## Screening films with (10-10) faces for a target surface energy

Which of 13 films with (10-10) faces has a surface energy of 0.687 J/m², within 0.040 J/m²? The surface energy is calculated for one candidate at a time, with CHGNet 0.3.0 in the chgnet package. The table below shows the mean nearest-neighbour distance for each candidate. The values come from earlier calculations.

| candidate | crystal structure | film | mean nearest-neighbour distance (Å) |
|---|---|---|---|
| TiCoSi(10-10) | P-62m | 10.3 Å | 2.39 |
| BaMoS3(10-10) | P6_3/mmc | 5.8 Å | 2.62 |
| GaN(10-10) | wurtzite | 11.2 Å | 1.92 |
| Mg4PBr5(10-10) | P-62m | 6.8 Å | 2.57 |
| CoPdO2(10-10) | R-3m | 6.6 Å | 1.90 |
| Ti(10-10) | hcp | 20.1 Å | 2.80 |
| FeTe(10-10) | NiAs type | 7.1 Å | 2.56 |
| CuBi(10-10) | NiAs type | 3.8 Å | 2.65 |
| MnPdTe2(10-10) | P-3m1 | 3.6 Å | 2.74 |
| TiPdGe(10-10) | P-62m | 7.6 Å | 2.56 |
| CuPt(10-10) | R-3m | 4.7 Å | 2.55 |
| FeSe(10-10) | NiAs type | 13.3 Å | 2.51 |
| CrAg2O2(10-10) | P-3m1 | 5.0 Å | 2.06 |

Among films with (10-10) faces, a larger mean nearest-neighbour distance mostly goes with a lower surface energy. This follows from earlier results and guides the search.

For Mg4PBr5(10-10), the first candidate, the calculated surface energy is 0.075 J/m².

The result is below the target. The next choice is CrAg2O2(10-10), with a smaller mean nearest-neighbour distance of 2.06 Å. It gives 0.722 J/m².

This is the crystal we were looking for. No more candidates are needed.